**Identification of a crystal with a specified substitution energy among sulfur-doped crystals that contain bromine**

Among 10 sulfur-doped crystals that contain bromine, a crystal is sought whose substitution energy is 1.01 eV, to within 0.07 eV. For this purpose the substitution energy is calculated candidate by candidate with PBE+D3(BJ) using VASP.

Earlier calculations provide the distance to the site's neighbours for every candidate. These values are collected in the following table.

```
candidate   crystal structure                                                               defect  mean distance to neighbours (Å)
MgBr2               CdI2 type  S-doped, −0.5% biaxial strain in the (0001) plane, cell of 27 atoms                           2.4891
SnPb2I4Br2               P3m1                                            S-doped, cell of 36 atoms                           2.7831
BiSbSe2Br2             P2_1/m                                            S-doped, cell of 24 atoms                           2.6246
AuBr                 P4_2/ncm   S-doped, +1.2% biaxial strain in the (001) plane, cell of 32 atoms                           2.2700
MgCdI2Br2                Pmm2                                            S-doped, cell of 24 atoms                           2.4786
Ti2BrN2Cl                 R3m                                            S-doped, cell of 24 atoms                           2.6841
CdHgBr4                 P-4m2  S-doped, +0.75% biaxial strain in the (001) plane, cell of 24 atoms                           2.4459
CdHgI2Br2               P-4m2                                            S-doped, cell of 24 atoms                           2.4916
RuBr3                P6_3/mcm                                            S-doped, cell of 24 atoms                           2.2052
CuIBr                   P-4m2                                            S-doped, cell of 24 atoms                           2.1509
```

The choice is guided by a trend seen in earlier results for sulfur-doped crystals that contain bromine: among them, a larger distance to the site's neighbours mostly goes with a higher substitution energy. As the first candidate, S-doped CdHgBr4 is taken. Its substitution energy comes out as 1.89 eV. To lower the result, a crystal with a smaller distance to the site's neighbours is required, and S-doped AuBr, with 2.2700 Å, is selected. It gives 1.00 eV. Since this value lies within the tolerance, the crystal is identified as the one that was sought, two runs having been made in all.